**Screening crystals of space group P6_422 for a target value of band gap**

Among 8 crystals of space group P6_422, we look for one whose band gap comes to 5.6 eV within 0.2 eV, calculating the band gap with PBE in VASP 6.6.1 for one candidate after another. The geometries on which these values rest were obtained earlier by relaxation with PBEsol.

Each candidate's mean atomic mass is known beforehand, as the following table shows.

| candidate | mean atomic mass (u) |
|---|---|
| NbSi2 | 50 |
| SnO2 | 50 |
| ZnTe | 96 |
| SiO2 | 20 |
| VSn2 | 96 |
| CO2 | 15 |
| TaSi2 | 79 |
| GeO2 | 35 |

Earlier results for crystals of space group P6_422 show that those with a higher mean atomic mass mostly have a smaller band gap. This guides the choice among the candidates.

A first calculation, for TaSi2, gives 0.0 eV. The value is below the target, and the next candidate is therefore CO2, whose mean atomic mass of 15 u is lower. Its result is 6.3 eV. A straight line through the last two results puts the target at a mean atomic mass of about 22 u. Of the candidates left, SiO2 comes nearest, with 20 u, and it gives 5.5 eV. That agrees with 5.6 eV within the tolerance, so this crystal is the one we were looking for.